## Choice of a crystal with a prescribed density from crystals that contain silicon

This section looks among 12 crystals that contain silicon for one whose density lies within 0.5 g/cm³ of 6.5 g/cm³. Each candidate was calculated in turn with r2SCAN in the unnamed plane-wave code.

For all candidates the mean atomic mass is known beforehand, as shown here.

```
candidate           mean atomic mass (u)
SiC (C2/c)                          20.0
Si3Ge6SnPb2 (P31m)                  87.8
TiPtSi (Pnma)                       90.3
SiF3 (Fm-3m)                        21.3
HfTiSiGeO8 (Pm)                     37.9
ScGaSiGeO7 (P1)                     29.8
Pt2Si (P-62m)                      139.4
Ir3Si2 (P-3m1)                     126.6
HfTiSi4 (C2/m)                      56.4
Si3Ge11 (R3m)                       63.1
La2AlSi (Amm2)                      83.2
VMoSiGe3 (Cm)                       65.5
```

Among crystals that contain silicon, a higher mean atomic mass has mostly gone with a higher density in earlier results. This guided the choice of candidates. I began with ScGaSiGeO7, which gave 4.4 g/cm³. With the result too low, a higher mean atomic mass was called for, and HfTiSi4 (56.4 u) came next, giving 6.2 g/cm³. Its value matches the target of 6.5 g/cm³ within the tolerance, so this is the crystal I was looking for.